## Effect of biaxial strain in the (11-20) plane on the mean nearest-neighbour distance of TeO3 (R-3c)

To find the biaxial strain in the (11-20) plane that gives TeO3 (R-3c) a mean nearest-neighbour distance of 1.9072 Å (within 0.0020 Å), we ran a series of r2SCAN calculations in the unnamed plane-wave code. Keep in mind that the calculations are available at -4.5, -3, -1.5 and 0 % and at no other settings.

Starting at -4.5 %, we obtain 1.8870 Å. At this point the result is too low. It is known that stretching a crystal usually moves its atoms apart. Following that, the next run uses -1.5 %, and the value there is 1.9064 Å. That result is close enough to the target, and the search ends.